Search over biaxial strain in the (001) plane for a target density in Li4ZrTiSi2O10 (P4mm)

For Li4ZrTiSi2O10 (P4mm), the goal is a density of 3.362 g/cm³ within 0.006 g/cm³, and the biaxial strain in the (001) plane that gives it is sought through LAK calculations in VASP. Only the settings -2.4, -1.2, 0, +1.2 and +2.4 % were available for the runs.

With the setting at −1.2 %, the first result is 3.345 g/cm³.

With the value too low, the choice of the next setting follows from the fact that stretching a crystal usually lowers its density. It is −2.4 %, with a result of 3.373 g/cm³. Since the target of 3.362 g/cm³ falls between the results for −2.4 % and −1.2 %, and no setting lies between these two, no run can meet the tolerance. Setting −2.4 % gives the closest value, 3.373 g/cm³. Interpolating linearly, the target would be reached at about −1.9 %.